# Screening crystals that contain tantalum by their mean nearest-neighbour distance

This section shows how to search a set of 15 crystals that contain tantalum for a mean nearest-neighbour distance of 1.884 Å, within 0.030 Å. The mean nearest-neighbour distance of each candidate is calculated in turn with PET-OMAD-S in UPET. The following table lists the known mean atomic mass of each crystal.

| candidate | mean atomic mass (u) |
|---|---|
| TiTa2NbGe4 (I-4m2) | 99.15 |
| Ta3NbC4 (I4/mmm) | 85.47 |
| Rb3TaO8 (I-42m) | 47.11 |
| TaVSi2 (Pmmm) | 72.02 |
| Hf2TaNbSi4 (Pmmm) | 92.90 |
| TaAlAgRu (F-43m) | 104.22 |
| ZrTa6 (R-3) | 168.13 |
| TaNbCN (P31m) | 74.97 |
| Ta5Pt3Si8 (Pm) | 107.17 |
| TaWMo10 (I4/mmm) | 110.36 |
| ZrTaNbSi6 (P2) | 59.29 |
| TaVO5 (P-1) | 44.56 |
| TiTaN2 (P-3m1) | 64.21 |
| TaNbGa6 (C2/m) | 86.52 |
| Ta2Co (I4/mcm) | 140.28 |

Earlier results for crystals that contain tantalum show that those with a higher mean atomic mass mostly have a larger mean nearest-neighbour distance. We use this trend to guide our choice. To begin with, we calculate TaAlAgRu and find a mean nearest-neighbour distance of 2.715 Å. This is too high, so we next choose a crystal with a lower mean atomic mass: TaVO5, whose mean atomic mass is 44.56 u. It gives 1.800 Å. A straight line through the last two results places the target at a mean atomic mass of about 50.04 u. Of the remaining candidates, Rb3TaO8 comes nearest, with 47.11 u, and it gives 1.863 Å. This crystal therefore meets the target of 1.884 Å, and the search is complete. It took three runs.